This section reports on a search among 10 crystals of two elements for one with a density of 3.0 g/cm³, with a tolerance of 0.2 g/cm³. Each candidate is calculated in turn with CHGNet 0.3.0 in the chgnet package.

The mean atomic mass of each candidate is already known and is listed in the following table.

```
candidate  structure  mean atomic mass (u)
Co5Ni           P2/m                 58.89
FeO        rock salt                 35.92
YB6            Pm-3m                 21.97
ZrO2          Pca2_1                 41.07
TiBe3           R-3m                 18.73
VIr3          I4/mmm                156.90
NiO             R-3m                 37.35
Mn2S3           R-3c                 41.21
FeNi2         I4/mmm                 57.74
CeTe       rock salt                133.86
```

Within crystals of two elements, earlier results suggest that the density is mostly higher where the mean atomic mass is higher. The candidates are chosen with this in mind.

1. The first candidate is FeO, whose density comes out as 5.6 g/cm³.
2. As the value is too high, the search moved to a lower mean atomic mass, taking TiBe3 (18.73 u). The outcome was 3.0 g/cm³.

The result matches the target of 3.0 g/cm³, so this is the crystal that was looked for.